### Search among crystals of space group Cmmm for a target Fermi velocity

This search covers 12 crystals of space group Cmmm. The target is a Fermi velocity of 5.6 ×10⁵ m/s, within 0.1 ×10⁵ m/s, calculated with PBE in ABINIT for one candidate at a time. The following table lists the mean atomic mass of each candidate, which is already known.

```
candidate,mean atomic mass (u)
TaW,182.39
Sn,118.71
AgMo3,98.93
NbMo3,95.19
TaMo3,117.20
TiVSi2,38.74
NbMo,94.43
ReW,185.03
TaMo,138.45
HfTiSi2,70.63
WMo,139.90
TiTaSi2,71.25
```

Earlier results for crystals of space group Cmmm show that those with a higher mean atomic mass mostly have a higher Fermi velocity. This guides the choice of candidates.

The first candidate is TaMo3, whose Fermi velocity comes out as 6.7 ×10⁵ m/s. Since the result is too high, AgMo3 is chosen next for its lower mean atomic mass of 98.93 u. The result is 5.6 ×10⁵ m/s. With 5.6 ×10⁵ m/s, AgMo3 meets the target of 5.6 ×10⁵ m/s. In all, two runs were made.